Among 11 crystals that contain barium, I looked for one with a formation energy of -0.5526 eV/atom, within 0.1000 eV/atom, calculating one at a time with PBEsol in GPAW.

Here is the volume per atom for each candidate, taken from earlier calculations:

| candidate | structure | volume per atom (Å³) |
|---|---|---|
| BaBr2 | Pnma | 33.1 |
| BaFe2S4 | P6_322 | 24.6 |
| Ba2ZrTiTe6 | P-3m1 | 31.6 |
| Ba3Zr3Sn2C2 | P-4m2 | 24.8 |
| BaAlGe | P-6m2 | 27.7 |
| BaZrAl2O6 | R32 | 10.8 |
| Ba2SnPbO6 | P4/mmm | 14.8 |
| Ba3MgSn4O12 | Pmm2 | 13.8 |
| BaTiO3 | cubic perovskite | 12.6 |
| BaNb2SnO6 | P4/mmm | 13.2 |
| Ba2N | R-3m | 33.8 |

Among crystals that contain barium, a larger volume per atom has mostly gone with a higher formation energy in earlier results. That steered which candidate I picked next.

First up was Ba2ZrTiTe6, with a result of -1.1256 eV/atom.

Since the result was too low, I moved to a crystal with a larger volume per atom, Ba2N (33.8 Å³), and got -0.4847 eV/atom.

This one fits, and the search ended after two runs.